This section locates the biaxial strain in the (001) plane at which the calculated strain normal to the plane of AuPdSn8 (C222) equals −1.88 %, within 0.20 %. All runs use PET-OMAD-S in UPET 0.3.1. No setting other than -2, -1, +1 and +2 % can be sampled.

At −1 %, the initial calculation yields 1.00 %. The value obtained so far is too high. It is known that a crystal that is stretched in a plane usually gets thinner across it, so the search moves to +1 % and obtains −1.00 %.

A straight line through the last two runs reaches the target at about +1.9 %. The nearest available setting, +2 %, gives −1.99 %. The result is close enough to the target of −1.88 %, so no further runs are needed.